**Pressure at which Sr2HfSnO6 (C2/m) attains the wanted minimum direct gap**

At which pressure does the minimum direct gap of Sr2HfSnO6 (C2/m) come to 4.11 eV, within 0.01 eV? This is answered by PBE calculations carried out in VASP 6.6.1. Runs are restricted to 0, 1.5, 3 and 4.5 GPa, and no other settings can be used.

The calculation at 0 GPa yields 3.91 eV. A result below the target was obtained at the very first setting, which lay at one end of the range. Only one direction was therefore left open, and 3 GPa was run next, giving 4.12 eV. With this, 4.11 eV is matched within the tolerance after two runs, and the search is closed.